Which of 8 crystals of space group P-3m1 that contain tungsten has a c-axis phonon-limited resistivity at 300 K of 4.10 μΩ cm, within 0.90 μΩ cm? To find out, we calculate the c-axis phonon-limited resistivity at 300 K for one candidate after another with PBEsol in the unnamed code.

We start from the Fermi velocity of each candidate, which earlier calculations provide, as shown in the following table.

<table>
<tr><th>candidate</th><th>mean Fermi velocity (×10⁵ m/s)</th></tr>
<tr><td>WMo2</td><td>7.62</td></tr>
<tr><td>Nb2W</td><td>5.03</td></tr>
<tr><td>VWC2</td><td>3.42</td></tr>
<tr><td>NbW2</td><td>8.05</td></tr>
<tr><td>WMoC2</td><td>3.61</td></tr>
<tr><td>Ta2W</td><td>4.82</td></tr>
<tr><td>W2Mo</td><td>7.94</td></tr>
<tr><td>HfWC2</td><td>3.94</td></tr>
</table>

Since earlier results for crystals of space group P-3m1 that contain tungsten show that those with a higher Fermi velocity mostly have a lower c-axis phonon-limited resistivity at 300 K, we let the Fermi velocity guide which candidate comes next. Starting with HfWC2, the c-axis phonon-limited resistivity at 300 K is 42.37 μΩ cm. That is too high, so a crystal with a higher Fermi velocity is next: W2Mo, whose Fermi velocity is 7.94 ×10⁵ m/s. It gives 5.22 μΩ cm. The target lies below this value. The next crystal should have a higher Fermi velocity, and NbW2, at 8.05 ×10⁵ m/s, is chosen. Its result is 3.73 μΩ cm. Since the result agrees with the target value, 4.10 μΩ cm, within the tolerance, this is the crystal we wanted.